We ask which of 11 crystals with the rock-salt structure has a lattice parameter a of 6.034 Å, within 0.030 Å. The lattice parameter a is calculated with PBEsol in GPAW, one candidate at a time.

The known mean atomic mass of each candidate is shown below.

```
candidate	mean atomic mass (u)
AlAs	51.0
CdTe	120.0
ZnSe	72.2
TiBi	128.4
ScSb	83.4
ScAs	59.9
LaSe	108.9
ZrAs	83.1
PbSe	143.1
NiO	37.3
ScBi	127.0
```

Earlier results give a useful pointer here: among crystals with the rock-salt structure, those with a higher mean atomic mass tend, in most cases, to have a larger lattice parameter a as well.

Starting with ScAs, we obtain a lattice parameter a of 5.412 Å. This is too low, so a crystal with a higher mean atomic mass is chosen next: LaSe, with a mean atomic mass of 108.9 u. It gives 6.023 Å. Since this result falls within the tolerance, this is the crystal that was sought, found after two runs.